Our aim is to find the strain along [010] under uniaxial stress at which ZrNiPt2Ge4 (Pm) has a density of 10.41 g/cm³, within 0.01 g/cm³. To this end we carry out a series of PBEsol calculations in VASP. We should keep in mind that runs are possible only at -2, -1, 0, +1 and +2 %.

The first run, at 0 %, gives 10.47 g/cm³.

We know that stretching a crystal usually lowers its density. With the current value too high, this points us toward +1 %, and the run there gives 10.44 g/cm³.

A linear estimate from the last two runs places the target near +2.0 %. The nearest setting we can use is +2 %, and there the calculation gives 10.41 g/cm³.

This meets the target of 10.41 g/cm³ within the tolerance, which brings the search to an end.